Looking through crystals of two elements for the density we are after

Among 11 crystals of two elements, which one has a density close to 5.79 g/cm³? We accept anything within 0.20 g/cm³. Each run is a PBE calculation in VASP 6.6.1. For each candidate, the mean atomic mass is already known. Here it is:

| candidate | structure | mean atomic mass (u) |
|---|---|---|
| In3Sb | Immm | 116.55 |
| SiP7 | P4mm | 30.61 |
| B3N | Fd-3m | 11.61 |
| TlH4 | P1 | 41.68 |
| Ca3S | Cu3Au type | 38.07 |
| PdBr3 | Cu3Au type | 86.53 |
| YPb | WC type | 148.05 |
| Al5Rh | F-43m | 39.64 |
| RuSi6 | P-3m1 | 38.51 |
| Ti3Br | Cu3Au type | 55.88 |
| Ga3As | P-6m2 | 71.02 |

Earlier results for crystals of two elements show a trend. Those with a higher mean atomic mass mostly have a higher density. We use this to guide the choice. We start with Ga3As. The result is 3.94 g/cm³. Too low. We move to PdBr3, whose mean atomic mass is higher at 86.53 u. That gives 5.76 g/cm³. That is close enough to the target. This crystal is the one, and it took two runs to find.